We look for the biaxial strain in the (0001) plane that brings the mean nearest-neighbour distance of SiC (wurtzite) to 1.8985 Å, within 0.0006 Å, using r2SCAN+D4 calculations in VASP. Runs are possible only at the following settings: 0, +1, +2 and +3 %.

At 0 % the first run gives 1.8780 Å. So far the value is too low, and stretching a crystal usually moves its atoms apart. Hence the next run uses +2 %. Result: 1.8967 Å. The last step went the right way but not far enough. The next run, at +3 %, gives 1.8983 Å. The result is close enough to 1.8985 Å, and the search is complete after three runs.